# Tuning the onset of strong absorption of Bi2TeSe2 (R-3m) by varying the strain along [0001] under uniaxial stress

The aim was an onset of strong absorption of 1.14 eV for Bi2TeSe2 (R-3m), within 0.01 eV, by varying the strain along [0001] under uniaxial stress. Calculations used rev-vdW-DF2 in VASP. Only 0, +1.2, +2.4 and +3.6 % are available as settings for the runs.

At 0 %, the result is 1.11 eV. The result of the first run was too low. That run used a setting at the end of the range, so only one side was left to search. With +2.4 %, the value was 1.17 eV.

A straight line through the last two runs points to about +1.2 %. The run at +1.2 %, the nearest setting, gives 1.14 eV. With 1.14 eV at +1.2 %, the target is met after three runs.

Each run from the steps above is given in the table below, in the order performed.

| strain (%) | onset of absorption above 10 per μm (eV) |
|---|---|
| 0 | 1.11 |
| 2.4 | 1.17 |
| 1.2 | 1.14 |